# Finding the thickness of a film with (100) faces that gives VWN2 (Imm2) a target mean nearest-neighbour distance

This workflow looks for the thickness of a film with (100) faces that brings the mean nearest-neighbour distance of VWN2 (Imm2) to 2.025 Å, with a tolerance of 0.002 Å. The calculations use PBE in VASP. No run can be made at settings other than 4.2, 5.7, 7.1 and 8.5 Å.

At 7.1 Å, the first calculation gives 2.056 Å.

That is higher than needed. To find out which way to go, a second run is made at 4.2 Å, with the result 2.024 Å. The search is complete after two runs, because this value is within the tolerance.